# Determination of the biaxial strain in the (001) plane at which ZnO (zinc blende) attains a target volume per atom

The biaxial strain in the (001) plane at which the volume per atom of ZnO (zinc blende) reaches 11.882 Å³, within 0.004 Å³, was sought by calculations at the Tersoff level with LAMMPS. The accessible settings are restricted to 0, +0.5, +1 and +1.5 %, and no runs are possible at any other value.

The first run, at 0 %, gave 11.792 Å³.

So far the result is too low. It is known that stretching a crystal usually gives it more volume. Accordingly, +0.5 % is chosen as the next setting, and 11.831 Å³ is obtained.

Drawing a straight line through the last two points yields about +1.15 % for the target. The next run was therefore performed at +1 %, giving 11.860 Å³.

A linear estimate from the two most recent runs gives about +1.38 %. Since +1.5 % is the nearest available setting, it was used. The result was 11.880 Å³.

The target of 11.882 Å³ is thus met within the tolerance, and the search is ended after four runs.